At what strain along [11-20] under uniaxial stress does the volume per atom of MoTe2 (P6_3/mmc) reach 25.566 Å³, within 0.010 Å³? We answer this with rev-vdW-DF2 calculations in VASP. Runs are limited to 0, +0.5, +1 and +1.5 %, and no intermediate settings are available.

A first calculation is made at 0 % and gives 25.351 Å³. Physically, stretching a crystal usually gives it more volume. As the value so far is too low, the next run was made with +0.5 %, which yields 25.418 Å³. Drawing a straight line through the two most recent points gives about +1.60 % for the target. The closest setting we can use is +1.5 %, and it yields 25.559 Å³. This agrees with the target of 25.566 Å³ within the tolerance, and the search ends after three runs.